## Determination of the strain along [001] under uniaxial stress that gives V3Ni2 (I4/mmm) a specified density

At which strain along [001] under uniaxial stress does the density of V3Ni2 (I4/mmm) come to 7.31 g/cm³, within 0.01 g/cm³? Calculations with PET-OMat-S, performed in UPET 0.3.1, are used to answer this. Calculations are available only at the following settings: -1, 0, +1 and +2 %.

The starting point is 0 %. The result there is 7.36 g/cm³. At this stage the result is too high. It is known that stretching a crystal usually lowers its density. The search therefore moves to +2 %, where the value is 7.31 g/cm³. The result agrees with the target of 7.31 g/cm³ within the tolerance, so no further runs are needed.